For TiCu (P4/nmm), the pressure is sought at which the mean nearest-neighbour distance equals 2.6130 Å within 0.0020 Å. All runs use EAM in LAMMPS. The data cover the settings 0, 1.5, 3 and 6 GPa and no others.

The first run, at 3 GPa, gives 2.5880 Å. The value so far is too low. Since pressure usually brings the atoms closer together, the next setting is 1.5 GPa, on the side this points to. It gives 2.5997 Å.

A straight line through the last two runs reaches the target at about -0.2 GPa. The nearest available setting is 0 GPa, which gives 2.6124 Å. Here the result is close enough to 2.6130 Å to fall within the tolerance, which ends the search.